**Finding the pressure at which KSn2Cl5 (I4/mcm) reaches a target band gap**

The goal is a band gap of 2.934 eV for KSn2Cl5 (I4/mcm), within 0.010 eV, by adjusting the pressure. The runs below were done with PBE in VASP. Only the following settings can be run: 0, 1, 2 and 4 GPa.

The first calculation is at 0 GPa and yields 2.999 eV. At an end of the range, the first value was too high. There is nothing further out to try, so the search steps inward to 2 GPa, where the value is 2.882 eV.

A linear estimate based on the last two runs suggests 1.1 GPa. The closest setting is 1 GPa, and the calculation there gives 2.935 eV. This is within tolerance. The answer is 1 GPa, with 2.935 eV against the target of 2.934 eV, found in three runs.

Here are all the runs described above, in the order they were made:

```
pressure (GPa)  band gap (eV)
0                       2.999
2                       2.882
1                       2.935
```